Among 8 films with (0001) faces, the search looks for a surface energy of 0.168 J/m², allowing 0.040 J/m². Each candidate is calculated separately with CHGNet 0.3.0 in the chgnet package. From earlier calculations, the mean nearest-neighbour distance is known for each candidate. The values are:

```
candidate    crystal structure   film  mean nearest-neighbour distance (Å)
WSn2(0001)              P6_222  7.5 Å                                 2.78
Ti(0001)                   hcp  6.9 Å                                 2.77
Ti2O3(0001)               R-3c  9.3 Å                                 1.94
VSi2(0001)              P6_422  8.4 Å                                 2.48
Mn3Ir(0001)           P6_3/mmc  6.0 Å                                 2.51
TaGe2(0001)             P6_222  9.1 Å                                 2.67
Mn3Sn(0001)           P6_3/mmc  6.5 Å                                 2.69
NbGe2(0001)             P6_222  9.1 Å                                 2.68
```

The choice of the next candidate follows a trend from earlier results for films with (0001) faces: where the mean nearest-neighbour distance is larger, the surface energy is mostly lower.

The first candidate is TaGe2(0001). Its surface energy comes out as 0.745 J/m². Above target, so the next candidate is WSn2(0001), with a larger mean nearest-neighbour distance of 2.78 Å. It gives 0.109 J/m². Linear estimate from the last two results: a mean nearest-neighbour distance of about 2.77 Å. The closest remaining candidate is Ti(0001), at 2.77 Å. Result: 0.640 J/m². Total: three runs. Expected mean nearest-neighbour distance of the wanted crystal, from the data and the guiding rule: 2.77 Å to 2.78 Å. No untried candidate lies within these bounds, so the search closes here. The closest result was that of WSn2(0001), with 0.109 J/m².